# Target elastic constant C13 within crystals of space group I4/m

Target: an elastic constant C13 of 37.95 GPa, within 3.00 GPa, among 11 crystals of space group I4/m. Candidates are run one by one with PBE in VASP.

For each candidate, the mean nearest-neighbour distance from earlier calculations is as follows.

| candidate | mean nearest-neighbour distance (Å) |
|---|---|
| Ba2CaWO6 | 2.1542 |
| Tl2Te5 | 2.9627 |
| Mg4ZnO5 | 2.1142 |
| YSc4N5 | 2.2344 |
| Ba2CaMoO6 | 2.1473 |
| Mg4ZnS5 | 2.5820 |
| Sr2PtSO6 | 1.9360 |
| YIn4N5 | 2.3074 |
| Mg4ZnSe5 | 2.7165 |
| YAl4N5 | 1.9882 |
| Sc4InN5 | 2.2146 |

Guide for crystals of space group I4/m, from earlier results: a larger mean nearest-neighbour distance mostly comes with a lower elastic constant C13.

The first candidate is Mg4ZnO5. Its elastic constant C13 comes out at 101.92 GPa. Above the target. A larger mean nearest-neighbour distance is tried with Mg4ZnSe5 (2.7165 Å), which gives 36.98 GPa. That matches the target of 37.95 GPa, so this is the crystal sought. The search ends after two runs.